At which biaxial strain in the (10-10) plane does the minimum direct gap of YScAlN3 (P3m1) reach 2.254 eV, within 0.006 eV? Calculations with mBJ in VASP 6.6.1 answer this. All crystal structures had first been relaxed with PBEsol, and the calculations start from these. The available settings are -2.4, -1.6, -0.8 and 0 %, and no other values can be run.

The first run, at -0.8 %, gives 2.328 eV.

Too high so far. To learn which way the value moves, we make a second run at -1.6 %, which gives 2.290 eV.

The linear estimate from the last two runs is about -2.36 %. The closest setting we can use is -2.4 %, and there the result is 2.252 eV.

This is within the tolerance of the target, so the search ends here.